Among 9 crystals that contain gallium, the task is to find one with a band gap of 1.28 eV, within 0.05 eV. The band gap is calculated with PBE0+D3(BJ) in the unnamed plane-wave code, one candidate at a time. The crystal structures had been relaxed with r2SCAN before these calculations were run. The table below lists the mean atomic mass of each candidate, which is already known.

```
candidate    structure  mean atomic mass (u)
GaInP2            Amm2                 61.62
YScGa6N8          C2/m                 41.52
YGa6InN8          C2/m                 45.88
AlGa2InAs4         R3m                 72.62
Ga4In4As3P5       Amm2                 69.86
YAlGa6N8          C2/m                 40.39
AlGa2InP4          R3m                 50.64
AlGa2InSb4         R3m                 96.04
GaInAs2           Amm2                 83.60
```

Earlier results for crystals that contain gallium show that those with a higher mean atomic mass mostly have a smaller band gap. This guides the choice of candidates. First, YScGa6N8 is calculated, giving 1.71 eV. This is too high, so the next candidate has a higher mean atomic mass: GaInP2, whose mean atomic mass is 61.62 u. It gives 2.49 eV. Against expectation, GaInP2 lies further from the target. The mean atomic mass alone does not decide the outcome, so the search goes on. Since the value is too high, the next choice is AlGa2InSb4, with a higher mean atomic mass of 96.04 u. The result is 0.95 eV. A linear estimate puts the target at a mean atomic mass of about 88.66 u. Of the remaining crystals, GaInAs2 comes closest with 83.60 u, and its calculation gives 1.28 eV. This is the crystal the search was looking for.